Our task is to find the strain along [0001] under uniaxial stress that brings the uniaxial stress of In3As2P (P3m1) to −0.61 GPa, within 0.10 GPa. Each trial is a calculation with GFN1-xTB, run in tblite. Runs can only be made at -2, -1, +1 and +2 %.

At +2 %, the starting point, the value comes out as 1.33 GPa.

Here the result is too high. Since more stretching needs more tensile stress, we can tell where to look rather than guess. The next run uses +1 %, and it yields 0.65 GPa.

A straight line through the last two runs reaches the target at about −0.9 %. The nearest available setting is −1 %, which gives −0.61 GPa.

This is within the tolerance of the target, so the search ends after three runs.